A target formation energy among crystals of space group P3m1 that contain selenium

The search here runs through 9 crystals of space group P3m1 that contain selenium, looking for a formation energy of -0.307 eV/atom within 0.030 eV/atom. Each candidate is calculated in turn with rev-vdW-DF2, using VASP. Already on hand for all candidates is the mean atomic mass, given below.

| candidate | mean atomic mass (u) |
|---|---|
| V2Mo2Te5Se3 | 97.4 |
| TaW3SeS7 | 86.3 |
| ReMoTeSeS2 | 92.1 |
| TaReTeSe3 | 121.9 |
| VPt2Te3Se3 | 117.9 |
| Sn2Te5SeC | 107.4 |
| HfVSe2S2 | 75.2 |
| Sn3Se4S2 | 81.8 |
| Sn3Se5S | 87.0 |

Previous results offer a hint for crystals of space group P3m1 that contain selenium: where the mean atomic mass is higher, the formation energy is mostly higher too.

1. The first candidate is VPt2Te3Se3, and its formation energy comes out as -0.383 eV/atom.
2. To bring the value up, a crystal with a higher mean atomic mass is chosen: TaReTeSe3, at 121.9 u. It gives -0.313 eV/atom.

This crystal fits, and the search ends here.